Task: find the pressure at which the density of states near the Fermi level of Fe2GeP (P-6m2) reaches 0.944 states/eV per atom, within 0.004 states/eV per atom. We answer this with PBE calculations in VASP 6.6.1. You can run the calculation at 0, 2.5, 5, 7.5 and 10 GPa, but at no other setting.

At 0 GPa, the first run gives 0.970 states/eV per atom. The first run used the setting at one end of the range, and its value is too high. Only settings on one side are left. The next run uses 5 GPa. It gives 0.921 states/eV per atom. A linear estimate from the last two runs gives about 2.7 GPa. The nearest setting available is 2.5 GPa. There we get 0.944 states/eV per atom. This is close enough to 0.944 states/eV per atom. We stop after three runs.